**The biaxial strain in the (100) plane required for a chosen minimum direct gap in BaTiO3 (P4mm)**

We want the biaxial strain in the (100) plane at which BaTiO3 (P4mm) has a minimum direct gap of 4.496 eV, to within 0.004 eV. The runs use PBE0 in Quantum ESPRESSO. All structures were first relaxed with r2SCAN. The calculations here then started from them. The available settings are -1, -0.5, 0, +0.5 and +1 %. There are no runs at any other setting.

At 0 %, the result is 4.523 eV.

-0.5 % next, since the result is too high and a single run shows no direction. It gives 4.496 eV. That is close enough to 4.496 eV, within the tolerance, so the search ends after two runs.